Using pressure to adjust the lattice parameter c of NaSn2As2 (R-3m)

Calculations with PBE in CP2K are used to answer one question: at which pressure does NaSn2As2 (R-3m) reach a lattice parameter c of 27.2745 Å, within 0.0600 Å? The available settings are limited to 0, 1, 2 and 3 GPa. Other settings cannot be computed.

At 0 GPa, the starting point, the value comes out as 28.0964 Å. Here the result is too high. Since pressure usually shortens the lattice parameters, we can tell where to look rather than guess. The next run uses 2 GPa, and it yields 27.2529 Å. This is within the tolerance of the target, so the search ends after two runs. Between the runs, an interpolation places exactly 27.2745 Å at about 1.95 GPa.